# Setting the minimum direct gap of WSeS (P-3m1) through the strain along [11-20] under uniaxial stress

Take WSeS (P-3m1). We change its strain along [11-20] under uniaxial stress until the minimum direct gap is 1.67 eV, within 0.01 eV. The calculations are RPBE, done in GPAW. The geometries were fixed in advance. They had been relaxed with PBE+D3(BJ). The catch is that runs exist for -1.5, -0.75, 0, +0.75 and +1.5 % and for nothing in between.

First try: 0 %. That gives 1.71 eV. That is too high. One run does not tell us which way to go, so we try -1.5 %. It gives 1.79 eV.

Use the last two points for a linear estimate. That gives about +0.75 %. The available setting nearest to it is +0.75 %, with 1.67 eV. That is close enough to the target. The search took three runs.